Finding the biaxial strain in the (0001) plane at which B2O3 (R-3c) reaches a target band gap

For B2O3 (R-3c), we look for the biaxial strain in the (0001) plane that brings the band gap to 7.186 eV, within 0.020 eV. The runs are done with PBE0@PBE in GPAW. The geometries are those obtained by relaxing each crystal with r2SCAN+rVV10. Runs can only be done at 0, +1, +2 and +3 %. Nothing in between is available.

We start at 0 % and obtain 7.438 eV. With the first run at an extreme setting giving too high a value, there was only one way to go, and +1 % was run next, giving 7.318 eV.

From a linear estimate through the last two points, the target lies near +2.1 %. The closest available setting, +2 %, yields 7.192 eV. This lies within the tolerance, and the search ends.